**Worked example: the thickness of a hydrogen-capped film with (111) faces at which Si (diamond) reaches a given electron affinity**

Here the thickness of a hydrogen-capped film with (111) faces is varied until the electron affinity of Si (diamond) lies within 0.02 eV of 3.49 eV. Every run uses PBE and the program CP2K. All geometries were taken from earlier relaxations with r2SCAN. It should be borne in mind that the computations are limited to 6.3, 9.4, 12.6 and 15.7 Å.

At 12.6 Å the calculation gives 3.58 eV. The value is above the target. One run alone does not show the direction to move in, so we try 15.7 Å next and obtain 3.64 eV. This was a step in the wrong direction. A run at 9.4 Å, on the other side, returns 3.48 eV. That result is close enough to the target of 3.49 eV, and the search ends after three runs.